I wanted to find the biaxial strain in the (001) plane at which Bi4BrCl3O4 (Amm2) has a mean nearest-neighbour distance of 2.5955 Å (tolerance 0.0030 Å), so I ran VASP with PBE+D3(BJ) at several settings. Of all the settings, only -3, -1.5, 0, +1.5 and +3 % are open to me for runs.

The first calculation was at 0 %. It came out at 2.5809 Å. The last result was too low, and since stretching a crystal usually moves its atoms apart, +1.5 % was the sensible next setting. That run gave 2.5968 Å. Close enough to the target, so I stopped here. From an interpolation between the runs, I'd put the point of exactly 2.5955 Å at roughly +1.38 %.